We searched for the strain along [100] under uniaxial stress that brings the volume per atom of In3AsP2 (Imm2) to 27.82 Å³ within 0.03 Å³, using PBE in VASP 6.6.1. The possible settings are 0, +1.5, +3 and +4.5 %, and no others.

The first run, at 0 %, gives 27.45 Å³.

Because stretching a crystal usually gives it more volume, a result that is too low points to +3 %. That run gives 27.84 Å³. This lies close enough to the target of 27.82 Å³, and the search is complete after two runs.